Locating a target volume per atom for Sc3Ga2N5 (I4/mmm) by varying the biaxial strain in the (001) plane

We seek the biaxial strain in the (001) plane at which Sc3Ga2N5 (I4/mmm) attains a volume per atom of 10.76 Å³, within 0.03 Å³, using PBE calculations in the unnamed plane-wave code. Calculations are, however, available only at -2.4, -1.2, 0, +1.2 and +2.4 %, so the answer must be drawn from these settings alone.

At 0 %, the calculation yields 10.92 Å³.

Because stretching a crystal usually gives it more volume, a value that is too high indicates which side of the range to explore. The next run, at -2.4 %, yields 10.61 Å³.

Drawing a straight line through the two most recent results, one expects the target at roughly -1.2 %. At -1.2 %, the nearest available setting, the value is 10.76 Å³.

As this is within the tolerance of the target, the search is complete, having required three runs in all.